Among 13 crystals that contain copper, one with an elastic constant C11 of 90.1 GPa within 7.0 GPa is sought. EAM calculations in LAMMPS 22 Jul 2025, one candidate at a time. Below are the mean nearest-neighbour distances of all candidates, as calculated earlier.

```
candidate              mean nearest-neighbour distance (Å)
Co2Ni3Cu3 (P4mm)                                      2.50
TaCu2 (P6/mmm)                                        2.51
Co10NiCu (P3m1)                                       2.50
Ti2CoCu (P4/mmm)                                      2.65
Cu3Pt2 (R-3m)                                         2.58
Cu7Pd (Fm-3m)                                         2.59
TiCu4W (F-43m)                                        2.55
CoNiCuMo (I-4m2)                                      2.51
AlCuAg (I4mm)                                         2.71
CoCu (I4_1/amd)                                       2.52
Co2Cu4Pt (R3m)                                        2.54
TiCu2Au (F-43m)                                       2.69
AlCuAg (half-Heusler)                                 2.57
```

The search is guided by earlier results for crystals that contain copper: where the mean nearest-neighbour distance is larger, the elastic constant C11 is mostly lower.

1. For Co10NiCu, the first candidate, elastic constant C11 is 264.5 GPa.
2. The result is too high, which points to a larger mean nearest-neighbour distance. The next candidate is therefore TiCu2Au, with a mean nearest-neighbour distance of 2.69 Å, and it gives 92.8 GPa.

Close enough to 90.1 GPa, so this is the crystal sought.